### Exercise: finding a target density among crystals of space group Pmc2_1

The task is to find, among 13 crystals of space group Pmc2_1, one with a density of 8.9 g/cm³ within 0.3 g/cm³. Candidates are calculated one after another using PBEsol in SIESTA.

The table below lists the mean atomic mass of each candidate, which is already known.

```
candidate  mean atomic mass (u)
WSiC2                        59
PdPt3Si4                    100
InCuSnO4                     52
ZnCdGeO4                     45
ZnCdWO4                      61
CoNi3Si2                     49
LiInSnO4                     43
ZnCdSnO4                     51
LiHSe                        29
Pt2SiGe                     123
NiPtGe2                     100
NiPt3Si4                     95
AlBPN                        21
```

For crystals of space group Pmc2_1, previous calculations suggest that the mean atomic mass and the density tend to rise together. We choose the next candidate on that basis.

First, Pt2SiGe is calculated, giving a density of 13.0 g/cm³.

Since the value is too high, we try NiPt3Si4, whose mean atomic mass is lower at 95 u. The result is 11.0 g/cm³.

The last two results, joined by a straight line, point to a mean atomic mass near 66 u. We therefore try ZnCdWO4 (61 u), the nearest remaining candidate, and obtain 8.8 g/cm³.

This time the target is met: ZnCdWO4 gives 8.8 g/cm³. In total, three runs were needed.